### Matching a target band gap within crystals that contain selenium

Which of 9 crystals that contain selenium comes to a band gap of 2.07 eV, give or take 0.08 eV? To find out, rSCAN calculations in GPAW 26.7.0 are run for one candidate at a time. Structural relaxation was done separately, with PBEsol, prior to the calculations reported here. The candidates are listed below together with their known mean atomic mass.

```
candidate          mean atomic mass (u)
Zn3Te2Se (P-3m1)                     88
MnSe (NiAs type)                     67
MgZnCd2Se4 (P3m1)                    79
CaAl2Se4 (I-4)                       59
In4TeSeS2 (Pm)                       91
LaSe (rock salt)                    109
TlCuSe2 (I-42d)                     106
ZnAl2Se4 (spinel)                    62
CsRb3Se6 (Cm)                        86
```

Earlier results for crystals that contain selenium show that those with a higher mean atomic mass mostly have a smaller band gap, and this guides the choice of candidates.

The calculation for CsRb3Se6, the first candidate, yields a band gap of 0.95 eV. That is too low, so a crystal with a lower mean atomic mass is chosen next: MnSe, whose mean atomic mass is 67 u. It gives 0.48 eV. With MnSe the value went the wrong way, despite what the mean atomic mass suggested, so more than the mean atomic mass is at work here. Further candidates follow. Since the result lies below the target, the next candidate should have a lower mean atomic mass. The crystal CaAl2Se4, with 59 u, gives 3.54 eV. A linear estimate through the previous two points places the target at a mean atomic mass near 63 u. Of the untried candidates, ZnAl2Se4 with 62 u lies closest and comes out at 2.09 eV. This meets the target of 2.07 eV within the tolerance, so this crystal is the match, after four runs.